PBEsol calculations in the unnamed plane-wave code are run one candidate at a time to find which of 13 films that contain yttrium has a density of states near the Fermi level of 0.621 states/eV per atom, within 0.080 states/eV per atom. For the candidates, earlier calculations provide the mean nearest-neighbour distance listed here.

| candidate | crystal structure | film | mean nearest-neighbour distance (Å) |
|---|---|---|---|
| YCu(110) | CsCl type | 9.7 Å | 2.798 |
| Y4InAgHg2(11-20) | R-3m | 7.8 Å | 3.095 |
| Y2Mn2AlSb(010) | Amm2 | 5.9 Å | 2.688 |
| YRu2P2(100) | I4/mmm | 10.0 Å | 2.431 |
| LaYMn2As2(100) | – | 8 Å, Y at the surface | 2.502 |
| Y2Al3SiSn(010) | Cm | 6.2 Å | 2.725 |
| Lu3Y2(0001) | – | 13 Å, Y at the surface | 3.354 |
| YP(001) | rock salt | 16.8 Å | 2.773 |
| Y4HfN5(110) | I4/m | 16.0 Å | 2.274 |
| PrY2(0001) | – | 8 Å, Y at the surface | 3.114 |
| YNi(001) | Pnma | 5.4 Å | 2.522 |
| YCu2(100) | Imma | 6.4 Å | 2.572 |
| Th3Y(111) | Cu3Au type | 8.6 Å | 3.426 |

For films that contain yttrium, earlier results indicate that the density of states near the Fermi level is mostly higher where the mean nearest-neighbour distance is larger, which informs the choice of candidate.

Lu3Y2(0001) is the first candidate. Its density of states near the Fermi level is 2.162 states/eV per atom. Since the result is too high, Y2Al3SiSn(010) is chosen for its smaller mean nearest-neighbour distance (2.725 Å). It gives 0.626 states/eV per atom. This is within the tolerance of the target, so this crystal is the one sought.